Which of 13 crystals that contain nickel has a maximum zone-centre phonon frequency without LO shift of 202.0 cm⁻¹, within 8.0 cm⁻¹? Candidates are calculated one after another with SevenNet-l3i5 in SevenNet 0.13.0.

Earlier calculations give the mean nearest-neighbour distance of each candidate, as listed below.

```
candidate          mean nearest-neighbour distance (Å)
NiPd5Ge3 (Amm2)                                  2.479
In8CdNi (C222)                                   2.732
CoNiPt2Si8 (R3m)                                 2.350
Ni3Sn2Sb (P6/mmm)                                2.652
HfNi3PtSi (P3m1)                                 2.417
Ni2Cu2Ru (C2/m)                                  2.504
SrZrNi4P4 (C2/m)                                 2.361
NiPd (Pmmn)                                      2.522
Ba2CoNiSe4 (P4mm)                                2.636
Al6CoNiRu (P3m1)                                 2.428
GaNiCuPd (F-43m)                                 2.571
NiPd3Ru2Si3 (Pm)                                 2.408
FeNi2Pt (Pmm2)                                   2.532
```

Within crystals that contain nickel, earlier results link a larger mean nearest-neighbour distance to a lower maximum zone-centre phonon frequency without LO shift in most cases, which guides the choice of candidates. The search opens with HfNi3PtSi, whose maximum zone-centre phonon frequency without LO shift comes out as 392.1 cm⁻¹. Too high a value calls for a larger mean nearest-neighbour distance. The candidate Ni3Sn2Sb, with 2.652 Å, is calculated next and gives 205.7 cm⁻¹. This is the crystal the search was looking for, found after two runs.